Finding the pressure that gives SnSe2 (CdI2 type) the wanted volume per atom

At what pressure does the volume per atom of SnSe2 (CdI2 type) come to 21.61 Å³ (within 0.10 Å³)? To find out, we ran LDA calculations in CP2K. The available settings are 0, 2, 4, 6 and 8 GPa, and no others can be run.

At 0 GPa, the first calculation gives 24.70 Å³. Given that pressure lowers the volume per atom, and with the last value too high, the search moves on to 4 GPa. That run gives 22.54 Å³. The last two runs, joined by a straight line, point to about 5.7 GPa. So we take 6 GPa, the closest available setting, which gives 21.90 Å³. Right direction, but still short of the target. We continue to 8 GPa and get 21.40 Å³. This search finishes without a setting inside the tolerance. The closest result is 21.40 Å³, from 8 GPa. The target of 21.61 Å³ falls between the results of the neighbouring settings 6 GPa and 8 GPa, and a straight-line estimate places it near 7.2 GPa.